# Screening crystals of space group Pm for a chosen density

The aim was to find, among 9 crystals of space group Pm, one whose density is 9.79 g/cm³ to within 0.20 g/cm³. I used PBE in CP2K and calculated one candidate at a time.

Below, each candidate is listed with its known mean atomic mass.

| candidate | mean atomic mass (u) |
|---|---|
| ZrHf3SiCN2 | 87 |
| Ni3PdPt2Si2 | 91 |
| ZrMoS5 | 50 |
| Zr4Pt3RuSi4 | 97 |
| CoNi2RuGe4 | 71 |
| Hf3NiSi4 | 88 |
| AlGa5Sb3N3 | 65 |
| TiSi2SnO8 | 29 |
| ZnCd3Se2S2 | 78 |

I relied on a trend seen in earlier results for crystals of space group Pm: where the mean atomic mass is higher, the density is mostly higher as well.

My first calculation was for ZnCd3Se2S2. The result is 4.90 g/cm³. Since the result is too low, the next candidate has a higher mean atomic mass. I chose Zr4Pt3RuSi4 (97 u), which gives 9.80 g/cm³. So this is the crystal that the search was meant to find, reached after two runs.